**Finding the shear strain between [11-20] and [0001] that gives Mn2TeS (P-6m2) a wanted mean nearest-neighbour distance**

For Mn2TeS (P-6m2), the mean nearest-neighbour distance is to be brought to 2.589 Å, within 0.003 Å, by choosing the shear strain between [11-20] and [0001]. Calculations with PBE in VASP at different settings settle the question. Calculations are available only at 0, +1.2, +2.4 and +3.6 %, so the answer has to be chosen from among these settings.

At +2.4 %, the first run gives a value of 2.605 Å.

That lies above the target. To learn which way to move, we add a run at 0 %, which gives 2.641 Å.

The linear estimate from the last two runs is about +3.5 %, so the next run is at the nearest available setting, +3.6 %. It gives 2.588 Å.

This meets the target of 2.589 Å within the tolerance, which ends the search.